At which biaxial strain in the (0001) plane does Ni5Ru3Si2Ge2 (P3m1) attain a mean nearest-neighbour distance of 2.400 Å, to within 0.001 Å? This was determined from PBEsol calculations performed with VASP 6.6.1. Calculations are available only at the following settings: -0.8, 0, +0.8 and +1.6 %.

The search started at 0 % with a result of 2.398 Å. Because stretching a crystal usually moves its atoms apart, a value that is too low indicates on which side the target lies. The next run was therefore made at +0.8 % and yielded 2.404 Å. Although the target of 2.400 Å is bracketed by the results at the adjacent settings 0 % and +0.8 %, neither result lies within the tolerance. Of the two, 0 % comes closest, giving 2.398 Å. Interpolating linearly between them places the target near +0.27 %.